The thickness of a film with (10-11) faces required for a prescribed electron affinity in CdTiO3 (R-3)

I ask at which thickness of a film with (10-11) faces the electron affinity of CdTiO3 (R-3) reaches 3.501 eV, within 0.004 eV, and answer this with PBEsol calculations in Quantum ESPRESSO 7.5. I could only run calculations at 4.3, 8.7, 13 and 17.4 Å, so the answer is restricted to these settings.

At 13 Å, the first calculation yields 3.523 eV. The value lies above the target. With only one point I cannot tell the direction, so I try 4.3 Å next and obtain 3.579 eV. The last step went in the wrong direction, so I turn to 17.4 Å, on the other side. This gives 3.499 eV. This matches the target of 3.501 eV within the tolerance, so I stopped the search after three runs.

The runs are summarized below in the order in which they were made.

```
thickness (Å),electron affinity (eV)
13,3.523
4.3,3.579
17.4,3.499
```